## The pressure at which Cu2NF (P-4m2) reaches a chosen volume per atom

At which pressure does the volume per atom of Cu2NF (P-4m2) reach 10.583 Å³, within 0.070 Å³? Calculations with PET-OMat-S in UPET answer this. Only the settings 0, 5, 10 and 15 GPa are available for the runs, so the answer has to be one of these.

The search begins with a run at 5 GPa, which gives 11.352 Å³. It is known that pressure lowers the volume per atom. Since the value so far is too high, this points the search toward 15 GPa, and that setting gives 10.535 Å³. The search is therefore complete after two runs, with the result within the tolerance.